### The minimum direct gap of crystals that contain phosphorus: a targeted search

The question addressed here is which of 13 crystals that contain phosphorus reaches a minimum direct gap of 0.584 eV, allowing a deviation of 0.050 eV. Candidates were calculated singly with LDA in FLEUR. The geometries were taken from an earlier relaxation performed with PBEsol.

The known mean atomic masses of the candidates are as follows.

| candidate | structure | mean atomic mass (u) |
|---|---|---|
| GaIn3AsP3 | Pmm2 | 72.75 |
| BaLiP | P-6m2 | 58.41 |
| AlIn2AsP2 | P3m1 | 65.58 |
| Al3InAs3P | Pm | 56.44 |
| GaAlP2 | P3m1 | 39.66 |
| Li4PH | I4_1/a | 9.96 |
| Al2GaSb2P | Imm2 | 66.36 |
| AlIn2As2P | I-4m2 | 72.91 |
| Ga4As3P | P-43m | 66.83 |
| Ga2InP3 | Cm | 57.86 |
| Al4As3P | Pmm2 | 45.46 |
| BaMg2P2 | P-3m1 | 49.58 |
| AlGa3SbP3 | R3m | 56.35 |

In earlier results for crystals that contain phosphorus, crystals with a higher mean atomic mass have mostly shown a smaller minimum direct gap. This observation is used to choose among the candidates. Starting with Al3InAs3P, the result is 1.117 eV. The value lies above the target. AlIn2As2P, whose mean atomic mass is higher at 72.91 u, is therefore calculated next and gives 0.459 eV. The last two results define a straight line. It reaches the target at a mean atomic mass of about 69.78 u. Among those left, Ga4As3P is closest, at 66.83 u, and gives 0.576 eV. This is the crystal that was looked for, and the search concludes after three runs.